The formation energy of crystals of space group P3m1: a targeted search

The aim is to find, among 12 crystals of space group P3m1, a crystal whose formation energy is -3.16 eV/atom to within 0.10 eV/atom. Candidates were calculated one after another using SevenNet-0+D3(BJ) in SevenNet.

The volume per atom of each candidate is known from earlier calculations and is listed in the table below.

```
candidate      volume per atom (Å³)
Cd2PCl                         28.1
Mg4TeSeS2                      25.6
Ga4TeSeS2                      24.2
GaTlSeS                        25.3
Y3ScAl4In4N12                  11.6
MnSiN2                         10.0
AlGa3Sb2As2                    25.5
AlGaSbAs                       25.7
LaNdO3                         15.8
GaAlN2                         10.9
YAlO3                          11.7
Ga8Se7S                        24.4
```

In earlier results for crystals of space group P3m1, crystals with a larger volume per atom have mostly shown a higher formation energy. This observation is used to choose among the candidates. A first calculation on Mg4TeSeS2 yields -1.23 eV/atom. To lower the result, a candidate with a smaller volume per atom is needed. YAlO3, at 11.7 Å³, gives -3.10 eV/atom. This is the crystal that was looked for, and the search concludes after two runs.